The question is which of 12 crystals that contain titanium has a density of states near the Fermi level of 0.53 states/eV per atom, within 0.03 states/eV per atom. The density of states near the Fermi level is calculated for one candidate at a time with PBEsol in Quantum ESPRESSO.

Earlier calculations already give the mean nearest-neighbour distance for every candidate. These values are collected in the following table.

```
candidate     structure  mean nearest-neighbour distance (Å)
Ti3Ta2CuPt4        P4mm                               2.7431
Ti3Hg        Cu3Au type                               2.8837
Hf4TiN5          I4/mmm                               2.1883
HfTiSi4            Amm2                               2.5200
TiW4               Fmmm                               2.7213
TiIrSi2          P2_1/m                               2.4257
TiCoGe            P-62m                               2.4372
Ca2TiNbO6          Pmm2                               2.0395
TiWN               P3m1                               2.0729
TiC2             P6/mmm                               1.8335
TiCo6Mo           P-6m2                               2.4349
TiZn2Pd          P4/mmm                               2.6223
```

Earlier results for crystals that contain titanium show that those with a larger mean nearest-neighbour distance mostly have a higher density of states near the Fermi level. This guides the choice of the next candidate.

1. The calculation for Ca2TiNbO6, the first candidate, gives 0.21 states/eV per atom.
2. The value falls short, so I move to TiIrSi2, where the mean nearest-neighbour distance is larger (2.4257 Å). It gives 0.54 states/eV per atom.

This is the crystal that was looked for, so the search ends here.